ReMo3S8 (Pm): determination of the biaxial strain in the (001) plane required for a specified volume per atom

The task is to find the biaxial strain in the (001) plane at which the volume per atom of ReMo3S8 (Pm) reaches 16.922 Å³, to within 0.030 Å³. Calculations with PBE+D3(BJ) in VASP are used to answer it. Runs are limited to -0.8, 0, +0.8 and +1.6 %, and no intermediate settings are available.

The initial run was made at +0.8 % and gave 17.298 Å³.

The result stands too high, and stretching a crystal usually gives it more volume. On that basis −0.8 % is chosen next and gives 16.937 Å³.

That is close enough to the target, and the search stops at this point.